### Finding the biaxial strain in the (0001) plane that gives GaN (wurtzite) the band gap we want

To find the biaxial strain in the (0001) plane at which the band gap of GaN (wurtzite) comes to 3.32 eV (within 0.01 eV), I did a series of HSE06@PBE calculations with GPAW 26.7.0. For the geometries, I used structures relaxed with PBEsol. Keep in mind that the calculations can only be done at -2.25, -1.5, -0.75 and 0 %.

First I tried 0 % and got 3.21 eV. Because the starting run was at the edge of the settings and fell short, the candidates narrowed to one side. Running -1.5 % gave 3.30 eV. Moving further in the same direction, to -2.25 %, gave 3.33 eV. This lands close enough to the target of 3.32 eV, and the search ended after three runs.